# Setting the density of CrAl5 (P6_322) by biaxial strain in the (0001) plane

For CrAl5 (P6_322), which biaxial strain in the (0001) plane gives a density of 3.549 g/cm³ within 0.008 g/cm³? Calculations with PBE in VASP answer this. Runs are possible at -1.5, -0.75, 0, +0.75 and +1.5 % only.

Start at 0 %. Result: 3.509 g/cm³. The value so far is too low. Since stretching a crystal usually lowers its density, the next setting is −0.75 %. It gives 3.551 g/cm³. This is within the tolerance. The search ends after two runs. An exact 3.549 g/cm³ would fall near −0.714 %, interpolated between runs.